Goal: a strain normal to the plane of -0.306 % (tolerance 0.060 %) for AlBN2 (R3m), by adjusting the biaxial strain in the (0001) plane. Method: TPSS in VASP 6.6.1. Only the settings -2, -1, +1 and +2 % are open to me for calculations.

I started at -2 % and obtained 0.586 %. The value so far is too high. Since a crystal that is stretched in a plane usually gets thinner across it, I moved to -1 %, which gave 0.293 %.

The linear estimate from the two latest runs is +1.0 %. Taking the nearest setting, +1 %, I obtained -0.292 %. The result lies within the tolerance of the target, so no further runs are needed.